Calculations with PBEsol in VASP are used to find the strain along [11-20] under uniaxial stress that brings the density of GaInSb2 (P3m1) to 5.72 g/cm³ within 0.01 g/cm³. Only the following settings can be evaluated: -3, -2, -1 and 0 %.

At 0 %, the initial run gives 5.63 g/cm³. With the result too low, the next setting is chosen on the side indicated by physics: stretching a crystal usually lowers its density. The run at -1 % returns 5.66 g/cm³. A linear estimate from the last two runs places the target near -3.0 %. The run is therefore made at -3 %, the closest available setting, and gives 5.72 g/cm³. The result agrees with the target of 5.72 g/cm³ within the tolerance, so no further runs are needed.